## Finding a suitable band gap among films that contain aluminium

Which of 13 films that contain aluminium has a band gap of 2.723 eV, within 0.100 eV? To answer this, we calculate the band gap with PBE in VASP, one candidate at a time. Each candidate's mean nearest-neighbour distance has been calculated before, and the values are summarised below.

```
candidate,crystal structure,film,mean nearest-neighbour distance (Å)
SrAlGe(11-20),P-6m2,4.3 Å,2.7482
Al3In2SbAs4(11-20),R3m,6.4 Å,2.5270
AlAgSeS(010),Cc,4.2 Å,2.3421
AlGa2P3(100),Cmc2_1,5.8 Å,2.3495
AlCoAg(100),I4mm,5.8 Å,2.4695
AlNi2Sn(001),–,"10 Å, Sn at the surface",2.4868
AlIn2As3(11-20),P3m1,8.5 Å,2.5604
Al2CO(11-20),P-6m2,5.2 Å,1.9430
Al4GaSb2As3(11-20),R3m,4.2 Å,2.4718
Hf2AlNi2(100),P4/mbm,10.5 Å,2.5674
Al4CuRu(100),–,"13 Å, Ru at the surface",2.5853
AlAs(110),zinc blende,8.0 Å,2.4565
AlN(11-20),–,"8 Å, Al at the surface",1.8482
```

The choice is guided by earlier results for films that contain aluminium. In these, a larger mean nearest-neighbour distance mostly comes with a smaller band gap. First we calculate Al4GaSb2As3(11-20) and obtain 1.647 eV. Below the target: a smaller mean nearest-neighbour distance is needed, and AlAgSeS(010), at 2.3421 Å, gives 2.713 eV. This crystal therefore meets the target, and the search stops after two runs.